Search among 12 films that contain tantalum for a density of states near the Fermi level of 0.607 states/eV per atom, within 0.040 states/eV per atom. Method: PBEsol in GPAW, one candidate per run. The mean nearest-neighbour distance of each candidate is known from earlier calculations:

| candidate | crystal structure | film | mean nearest-neighbour distance (Å) |
|---|---|---|---|
| Zr2TaGe2(100) | P4/mbm | 3.5 Å | 2.743 |
| TaSiC2(10-10) | P6_3mc | 8.3 Å | 1.923 |
| TaAlRu2(110) | P4/mmm | 8.7 Å | 2.591 |
| TaW3(110) | Fm-3m | 6.7 Å | 2.699 |
| Ta2VC3(010) | Immm | 4.4 Å | 2.094 |
| TaP(11-20) | WC type | 6.6 Å | 2.463 |
| TaNb(100) | Cmmm | 6.5 Å | 2.733 |
| TiTaC2(10-10) | R-3m | 3.6 Å | 2.057 |
| TaVC(11-20) | P3m1 | 7.5 Å | 2.022 |
| Ta2AlGa4Tl(100) | – | 8 Å, Tl at the surface | 2.721 |
| TaMoC2(11-20) | P-6m2 | 4.4 Å | 2.078 |
| TaW2Mo2(100) | C2/m | 6.5 Å | 2.623 |

For films that contain tantalum, earlier results indicate that mean nearest-neighbour distances and densities of states near the Fermi level mostly rise together. Candidates are chosen accordingly.

Starting with TaW3(110), the calculation gives 1.002 states/eV per atom.

A candidate with a smaller mean nearest-neighbour distance should bring the value down. The next one is TaP(11-20), whose mean nearest-neighbour distance is 2.463 Å, and it gives 0.547 states/eV per atom.

Linear estimate: target at mean nearest-neighbour distance ≈ 2.494 Å. The closest remaining candidate, TaAlRu2(110) at 2.591 Å, gives 0.589 states/eV per atom.

This is the crystal that was sought. The search ends.